Search among crystals that contain silicon for a given band gap

The task is to find, among 9 crystals that contain silicon, one with a band gap of 1.318 eV within 0.100 eV. Candidates are calculated one by one with LDA in CP2K. All structures come from an earlier relaxation with PBEsol. The mean atomic mass of the candidates, known in advance, is listed below.

```
candidate,structure,mean atomic mass (u)
SiO2,rutile,20.03
Al2SiGeO7,Cm,24.24
Si7SnC8,R3m,25.71
MgCo6Si2Ge4,P-6m2,55.74
ZrSi2Ge3N8,C2,34.10
Cu3Si,Fm-3m,54.68
SiGe5Sn3C9,P31m,47.53
MnNiSi,P6_3/mmc,47.24
ZnCoSiO4,Imma,30.91
```

Earlier results for crystals that contain silicon show that those with a higher mean atomic mass mostly have a smaller band gap. This guides the choice among the candidates.

For the first candidate, SiO2, the band gap comes out as 5.244 eV.

The value is too high. With a higher mean atomic mass of 47.53 u, SiGe5Sn3C9 is next and gives 1.255 eV.

Its result meets the target of 1.318 eV within the tolerance, and the search among the crystals ends.